## Screening crystals that contain scandium for a target effective electron mass

Task: among 10 crystals that contain scandium, find one with an effective electron mass of 0.552 mₑ, within 0.030 mₑ. Method: SCAN. Program: VASP 6.6.1. One candidate per run. These calculations start from structures relaxed with another method, PBEsol.

The candidates and their minimum direct gap, as known from earlier calculations, are as follows.

```
candidate   structure  minimum direct gap (eV)
ScAlO3             Cm                    4.861
ScAl2N3         I-4m2                    2.946
ScGaN2           R-3m                    1.677
ScBiH6          Fm-3m                    2.168
ScInO3            R-3                    3.632
KScSn2O6       P4/mmm                    2.839
ScInN2          P-6m2                    0.997
Sc5InN6          C2/m                    1.923
ScInN2         P4/mmm                    1.376
ScAlGaInS6         R3                    2.196
```

The choice uses a trend seen before in crystals that contain scandium. Crystals of this kind with a larger minimum direct gap mostly have a larger effective electron mass.

1. ScInN2 (P-6m2) is calculated first. The effective electron mass is 0.134 mₑ.
2. Too low. So the next candidate has a larger minimum direct gap. This is ScAlGaInS6, at 2.196 eV. Result: 0.551 mₑ.

This is the crystal we were looking for. No further candidate is needed.